The aim is to find the biaxial strain in the (110) plane at which La2Ti2O7 (Fd-3m) has a density of 5.669 g/cm³ within 0.010 g/cm³, using PET-MAD-S 1.6+D3(BJ) calculations in UPET 0.3.1. Runs are available only at 0, +1, +2 and +3 %.

Run 1 at 0 %: 5.747 g/cm³.

The current value is too high, and stretching a crystal usually lowers its density. This points to +1 % as the next setting. It gives 5.674 g/cm³. This is within the tolerance, and the search ends.